### Screening crystals that contain tin for a target maximum zone-centre phonon frequency without LO shift

The goal was to identify which of 12 crystals that contain tin has a maximum zone-centre phonon frequency without LO shift of 806 cm⁻¹ to within 30 cm⁻¹. For this purpose, the maximum zone-centre phonon frequency without LO shift was calculated with PBE in Quantum ESPRESSO, one candidate after another. The candidates and their mean nearest-neighbour distance, taken from earlier calculations, are summarised in the following table.

\begin{tabular}{lrr}
\hline
candidate & structure & mean nearest-neighbour distance (Å) \\
\hline
GeSnN2 & R3m & 1.969 \\
Si3Sn & R3m & 2.431 \\
SiSnC2 & P3m1 & 1.987 \\
SnPbO3 & Amm2 & 2.129 \\
SnSiO4 & I4\_1/amd & 1.723 \\
SnO2 & R32 & 1.965 \\
Ba2ZrSnO6 & P4/mmm & 2.271 \\
TiSnPb2O6 & R3m & 2.084 \\
SiGeSn2 & P3m1 & 2.650 \\
SiSnC2 & P6\_3mc & 1.965 \\
SnPbTe2 & R-3m & 3.224 \\
SnSiO4 & C222\_1 & 1.693 \\
\hline
\end{tabular}

Among crystals that contain tin, earlier results indicate that a larger mean nearest-neighbour distance is mostly accompanied by a lower maximum zone-centre phonon frequency without LO shift. This relation was used to select the next candidate. We began with SnPbTe2, for which the calculation yields 107 cm⁻¹. As the value lies below the target, the search continued with SnPbO3, which has a smaller mean nearest-neighbour distance of 2.129 Å and gives 603 cm⁻¹. This is below the target, so we turned to a crystal with a smaller mean nearest-neighbour distance, namely SnSiO4 (I4_1/amd) (1.723 Å), which gives 952 cm⁻¹. As the value lies above the target, the search continued with SiSnC2 (P6_3mc), which has a larger mean nearest-neighbour distance of 1.965 Å and gives 859 cm⁻¹. A straight line through the last two results puts the target at a mean nearest-neighbour distance of about 2.103 Å. Of the candidates left, TiSnPb2O6 comes nearest, with 2.084 Å. It gives 742 cm⁻¹. A straight line through the last two results puts the target at a mean nearest-neighbour distance of about 2.019 Å. Of those left, SiSnC2 (P3m1) comes nearest (1.987 Å), and it gives 827 cm⁻¹. This crystal is therefore the one sought, and the search ended after six runs.